Runs in UPET with PET-OMAD-S are used to find the strain along [100] under uniaxial stress at which the uniaxial stress of CaMoS2Cl (I-4m2) comes to 0.907 GPa, to within 0.200 GPa. Runs are possible only at -3, -1.5, +1.5 and +3 %.

The search begins at −1.5 %, which gives −0.990 GPa. So far the result is too low. It is known that more stretching needs more tensile stress. The search therefore moves to +3 %, which gives 1.831 GPa. The last two runs, joined by a straight line, point to about +1.5 %. The run is made at +1.5 %, the nearest setting, and gives 0.937 GPa. The run at +1.5 % gives 0.937 GPa, which meets the target of 0.907 GPa.

The runs so far, listed in the order in which they were carried out.

| strain (%) | uniaxial stress (GPa) |
|---|---|
| −1.5 | −0.990 |
| 3 | 1.831 |
| 1.5 | 0.937 |